We seek the strain along [010] under uniaxial stress at which AlGa3As2P2 (Amm2) has a transverse strain of -0.6 %, to within 0.1 %. The transverse strain is calculated with GFN1-xTB using tblite. Consider only -2.4, -1.2, +1.2 and +2.4 %, since runs at any other setting are not possible here.

The first run, at -2.4 %, gives 0.6 %. With the value too high, the next setting is chosen on the side indicated by the fact that a crystal that is stretched in one direction usually shrinks across it. This is -1.2 %, and the result is 0.3 %. A linear estimate based on the last two runs gives about +2.4 %. At +2.4 %, the nearest available setting, the result is -0.6 %. The result is within the tolerance of the target value, so no further run is needed. The search took three runs.